Among 8 sheets that contain lithium, we look for one with a minimum direct gap of 6.54 eV, within 0.10 eV. Each candidate is calculated in turn, using PBEsol in VASP 6.6.1. For reference, the table below lists the mean nearest-neighbour distance of every candidate, taken from earlier calculations.

\begin{tabular}{lr}
\hline
candidate & mean nearest-neighbour distance (Å) \\
\hline
LiSbTeSe & 2.6941 \\
LiBr & 2.5004 \\
LiIO4 & 1.8245 \\
LiBiBr4 & 2.7793 \\
LiClO4 & 1.5480 \\
LiBiCl4 & 2.6307 \\
LiSbBr4 & 2.7537 \\
LiBrO4 & 1.7033 \\
\hline
\end{tabular}

In earlier results for sheets that contain lithium, candidates with a larger mean nearest-neighbour distance have mostly had a smaller minimum direct gap, which points the search in a useful direction.

The first candidate is LiSbBr4, with a minimum direct gap of 2.20 eV. Since this falls short, we choose a candidate with a smaller mean nearest-neighbour distance, namely LiBrO4 (1.7033 Å). Its result is 3.60 eV. Too low. The next candidate, LiClO4, has a smaller mean nearest-neighbour distance (1.5480 Å) and gives 6.55 eV. Since the result lies within the tolerance, this is the crystal sought and no further candidates need checking.